The volume per atom of CsCaF3 (cubic perovskite) as a function of biaxial strain in the (001) plane

Calculations with PBE, run in CP2K 2026.2, were set up to find the biaxial strain in the (001) plane at which the volume per atom of CsCaF3 (cubic perovskite) reached 20.42 Å³, give or take 0.04 Å³. Only a fixed set of settings was available for the simulations: 0, +1, +2 and +3 %.

A first calculation at +2 % yielded 20.12 Å³. With the current value too low, the search drew on a basic fact: stretching a crystal usually gives it more volume. Following it, the next run was made at +3 % and gave 20.42 Å³. This result fell within the tolerance, so no further runs were needed. In all, the search took two runs.